Using UPET with PET-MAD-S 1.6, candidates from 11 crystals of two elements are calculated one by one until the longitudinal speed of sound matches 3.1 km/s within 0.3 km/s. For each candidate, the mean nearest-neighbour distance was obtained in earlier calculations. The values are collected here.

| candidate | mean nearest-neighbour distance (Å) |
|---|---|
| SrGa2 (P6/mmm) | 2.801 |
| ZrAg (P4/nmm) | 2.909 |
| ZnCu6 (R-3m) | 2.534 |
| SiC (rock salt) | 2.017 |
| SiGe (P-3m1) | 2.395 |
| BaBi2 (P6/mmm) | 3.395 |
| HgTe (wurtzite) | 2.840 |
| Si7Pb (I-42m) | 2.398 |
| V4N5 (I4/m) | 1.947 |
| V2W (cubic Laves) | 2.598 |
| TaP (P-62m) | 2.429 |

For crystals of two elements, the mean nearest-neighbour distance and the longitudinal speed of sound mostly move in opposite directions in earlier results, with a larger mean nearest-neighbour distance going with a lower longitudinal speed of sound. The choice below follows this.

As a first candidate, BaBi2 gives 2.3 km/s. That is too low, so the next candidate should have a smaller mean nearest-neighbour distance: HgTe, with 2.840 Å. It gives 2.7 km/s. The last two results, joined by a straight line, point to a mean nearest-neighbour distance of about 2.285 Å. Of those left, SiGe with 2.395 Å is nearest. It yields 6.1 km/s. A straight line through the last two results puts the target at a mean nearest-neighbour distance of about 2.788 Å. Among the candidates left, SrGa2 comes nearest (2.801 Å), and it gives 4.3 km/s. Here the search comes to an end without finding a suitable crystal. Based on the results and on the rule used to choose candidates, a mean nearest-neighbour distance between 2.801 Å and 2.840 Å would be needed, but none of the untried candidates has one. For reference, the closest result was for HgTe, at 2.7 km/s.